**A crystal with a chosen Debye temperature among crystals of space group I-4**

There are 13 crystals of space group I-4 to choose from. We want one with a Debye temperature of 355.50 K, give or take 10.00 K. We calculate one candidate at a time with PBEsol in VASP.

The table below lists the volume per atom of each candidate. These values come from earlier calculations.

| candidate | volume per atom (Å³) |
|---|---|
| Sc2CdSe4 | 28.632 |
| YV2InO8 | 11.283 |
| LiGa2CuTe4 | 27.857 |
| Ga2HgTe4 | 31.327 |
| ZnAg2SiS4 | 20.161 |
| In5AsP4 | 25.931 |
| Si9C | 17.576 |
| GaIn4As5 | 27.039 |
| Cd2SnPbP4 | 25.815 |
| LiGeBS4 | 18.703 |
| ZnAlInSe4 | 24.922 |
| BeSeO4 | 13.087 |
| Li2ZnSiS4 | 19.059 |

I used a trend from earlier results for crystals of space group I-4. In these, a larger volume per atom mostly comes with a lower Debye temperature.

First we calculate GaIn4As5. It gives 252.02 K.

This is too low. So we pick a crystal with a smaller volume per atom: ZnAg2SiS4, with 20.161 Å³. It gives 265.72 K.

That value is too low. We move to a smaller volume per atom and take Si9C, whose volume per atom is 17.576 Å³. The result is 681.30 K.

From the last two results, a straight line suggests a volume per atom near 19.603 Å³. We take Li2ZnSiS4, whose volume per atom is 19.059 Å³. The result is 357.23 K.

This result is within the tolerance, so the search is over. This is the crystal we wanted.